At which pressure does Pd (fcc) reach a volume per atom of 13.97 Å³, within 0.07 Å³? We settle this with PBE calculations done in GPAW 26.7.0. The setup allows runs at 0, 5, 10 and 20 GPa only, and nothing in between.

The search begins at 0 GPa, with a result of 15.30 Å³. Our current value was too high. Physics helps here: pressure lowers the volume per atom. That fixes the side of the next setting, 5 GPa, and the run there gave 14.88 Å³. A linear estimate from the two most recent runs gives about 15.8 GPa. The nearest available setting is 20 GPa, which yields 13.96 Å³. This result is inside the tolerance, so the search is complete.